For Al5GaSb6 (Pm), the share of Sb replaced by As giving a lattice parameter c of 9.938 Å within 0.040 Å is located by calculations with SevenNet-l3i5 in SevenNet. Runs can be performed at 0, 16.7, 50, 83.3 and 100 %, and at no other setting.

A first calculation at 16.7 % gives 10.664 Å. The value is too high. One run does not indicate the direction, so a second run follows at 0 %, giving 10.785 Å. The last change moved away from the target. The next run is therefore made at 50 %, in the opposite direction, and gives 10.404 Å.

The result approached the target without reaching it. The next run, at 83.3 %, continues in that direction and gives 10.116 Å. Not far enough yet, though in the right direction. At 100 %, further along, the result is 9.944 Å. The result agrees with the target of 9.938 Å within the tolerance, so no further runs were made.